### A search of crystals of space group P4/mmm for a target volume per atom

Our question is which of 14 crystals of space group P4/mmm has a volume per atom equal to 13.2 Å³, within a tolerance of 0.2 Å³. We answer it by calculating one candidate at a time, with rigid-ion Morse in LAMMPS. For every candidate the mean atomic mass is already known, as listed in the following table.

| candidate | mean atomic mass (u) |
|---|---|
| Mg2TiGeO6 | 26.5 |
| SrCaTi2O6 | 31.9 |
| Ba2CaTi3O9 | 40.2 |
| BaZrAl2O6 | 37.9 |
| SrCaO2 | 39.9 |
| Ba2CaSn3O9 | 54.3 |
| Ba2SrZr3O9 | 52.0 |
| BaTiAl2O6 | 33.5 |
| BaSrTiSnO6 | 48.8 |
| Ba3Sr5Ti8O24 | 40.4 |
| CaTi2ZnO6 | 29.7 |
| MgNiO2 | 28.7 |
| Zr3GeO8 | 39.5 |
| SrTiAl2O6 | 28.5 |

It helps to know a trend seen in earlier results for crystals of space group P4/mmm: a higher mean atomic mass usually comes with a larger volume per atom. We rely on this trend when picking candidates.

For the first run we choose SrTiAl2O6, and obtain 10.4 Å³.

The result lies below the target. We therefore turn to Ba2CaTi3O9, which has a higher mean atomic mass of 40.2 u, and obtain 12.4 Å³.

The result falls short of the target. Following the rule of thumb, we move to a higher mean atomic mass and calculate Ba3Sr5Ti8O24, whose mean atomic mass is 40.4 u. The result is 12.4 Å³.

We are below the target, so we look for a higher mean atomic mass. The choice falls on BaSrTiSnO6, with 48.8 u, which gives 13.1 Å³.

With this result we have found the crystal we were looking for, and no further candidates need to be examined.